The task is to find, among 14 crystals of three elements, one whose band gap is 1.472 eV to within 0.090 eV. Each candidate is calculated separately with r2SCAN in GPAW. All crystal structures had first been relaxed with LDA, and the calculations start from these. Below, each candidate is listed with its mean atomic mass, which is known beforehand.

```
candidate	structure	mean atomic mass (u)
NbPt2Si3	Pmc2_1	94.55
SrCuP	P6_3/mmc	60.71
Ga3AsP2	I-4m2	57.67
LiAgF2	I4_1/amd	38.20
YTi2Ga4	I4/mmm	66.22
Sc2AlN3	C2/m	26.49
TiSiC2	P6_3mc	24.99
Al3As2P	P3m1	43.63
ZrHfO4	I-4m2	55.62
LiAgCl2	I4_1/amd	46.43
TiAlRu2	Heusler	69.25
HfTa3Si4	Pmma	104.21
W2MoO9	P4/mmm	50.64
ZrPtSi2	Pmma	85.62
```

Earlier results for crystals of three elements show that those with a higher mean atomic mass mostly have a smaller band gap. This guides the choice.

The first candidate is HfTa3Si4, with a band gap of 0.000 eV. To bring the value up, we pick a crystal whose mean atomic mass is lower: ZrPtSi2, at 85.62 u. The result is 0.000 eV. The value falls short of the target, which points to a crystal with a lower mean atomic mass. SrCuP has 60.71 u, and its calculation gives 0.000 eV. Since the value is too low, we choose LiAgF2, whose mean atomic mass is lower, at 38.20 u. Its result is 0.866 eV. The result is below the target. We therefore turn to a crystal with a lower mean atomic mass, namely Sc2AlN3 (26.49 u), and obtain 0.688 eV. Contrary to expectation, the result for Sc2AlN3 lies further from the target. The mean atomic mass is only a rough guide, and we continue. To bring the value up, we pick a crystal whose mean atomic mass is lower: TiSiC2, at 24.99 u. The result is 1.456 eV. No further crystals need to be checked, since this one is within the tolerance of the target.